My goal was a uniaxial stress of -2.392 GPa for Hf3TiW8 (R3m), within 0.400 GPa, by adjusting the strain along [0001] under uniaxial stress. I did the calculations in UPET 0.3.1 at the PET-OMat-S level. Runs are possible only at -1.6, -0.8, +0.8 and +1.6 %.

At -1.6 %, the first result was -4.269 GPa. The value so far was too low. Since more stretching needs more tensile stress, I knew which side to go to, and the next run at -0.8 % gave -2.135 GPa. This meets the target of -2.392 GPa within the tolerance, and I ended the search after two runs.